The question is at which biaxial strain in the (0001) plane the density of ZnCdO2 (R3m) reaches 6.040 g/cm³, within 0.010 g/cm³. We answer it with PBE+D3(BJ) calculations in GPAW. The settings we can actually compute are -1, 0, +1 and +2 %, and no others.

The first run, at 0 %, gives 6.173 g/cm³. The value so far is too high. Since stretching a crystal usually lowers its density, the next setting to try is +2 %, and it gives 6.038 g/cm³. That lands within the tolerance around the target 6.040 g/cm³, and we stop.